The search covers 15 crystals of space group R32, and ends when a candidate with a minimum direct gap of 2.3 eV, within 0.1 eV, is found. Each PBEsol calculation is done in VASP.

Previously calculated values of the mean nearest-neighbour distance are as follows for each candidate.

| candidate | mean nearest-neighbour distance (Å) |
|---|---|
| ScBiO3 | 2.16 |
| BaSc2B2O7 | 1.62 |
| KMg2BO3F2 | 1.76 |
| SrLa2TiO6 | 2.09 |
| SrAl2B2O7 | 1.55 |
| SrHfGa2O6 | 2.00 |
| YAlS3 | 2.49 |
| CdTiO3 | 2.01 |
| HfCdO3 | 2.10 |
| MgSiO3 | 1.84 |
| LaYGa2O6 | 2.03 |
| YGaO3 | 2.06 |
| CaZrAl2O6 | 1.93 |
| Sc2SnPbO6 | 2.04 |
| Na2TaNO6 | 1.68 |

The choice is guided by earlier results for crystals of space group R32: in these, the minimum direct gap is mostly smaller where the mean nearest-neighbour distance is larger. The search starts with KMg2BO3F2, which gives 4.8 eV. As the result is too high, the search moves to a larger mean nearest-neighbour distance, choosing ScBiO3 (2.16 Å). This gives 2.3 eV. With this result the crystal sought has been found, and the search ends.